# Finding the biaxial strain in the (110) plane that gives MgF2 (rutile) a set volume per atom

Target: a volume per atom of 11.34 Å³ for MgF2 (rutile), within 0.03 Å³. Calculations with PBEsol in the unnamed plane-wave code search over biaxial strain in the (110) plane. Only the settings 0, +1, +2 and +3 % are available for runs.

The search starts at 0 % and gets 10.98 Å³. The value so far is too low. Since stretching a crystal usually gives it more volume, the next run uses +1 %, which gives 11.16 Å³. A straight line through the last two runs reaches the target at about +2.0 %. The nearest available setting, +2 %, gives 11.34 Å³. That meets the target of 11.34 Å³ within tolerance. The search stops here, after three runs.